# Crystals of space group R-3m that contain sulfur screened for a target effective electron mass

The task is to find a crystal among 9 crystals of space group R-3m that contain sulfur whose effective electron mass is 1.018 mₑ. A deviation of 0.009 mₑ is allowed. We calculate one candidate after another with r2SCAN in VASP.

For each candidate, the minimum direct gap is already known from previous calculations. The table collects them.

| candidate | minimum direct gap (eV) |
|---|---|
| CuInS2 | 1.57 |
| AlCuS2 | 2.32 |
| AlAuS2 | 2.48 |
| NaPt2S3 | 1.21 |
| GaAuS2 | 1.78 |
| LiInS2 | 2.35 |
| YTlS2 | 2.96 |
| InAuS2 | 1.47 |
| MgPb3S4 | 1.04 |

Among crystals of space group R-3m that contain sulfur, a larger minimum direct gap mostly goes with a larger effective electron mass. This is known from earlier results. It guides the choice of candidates. We begin with GaAuS2, which gives 0.265 mₑ. We are below the target. Next is YTlS2, with a larger minimum direct gap of 2.96 eV. Its result is 1.018 mₑ. The value agrees with 1.018 mₑ within the tolerance. So this crystal is the one we wanted.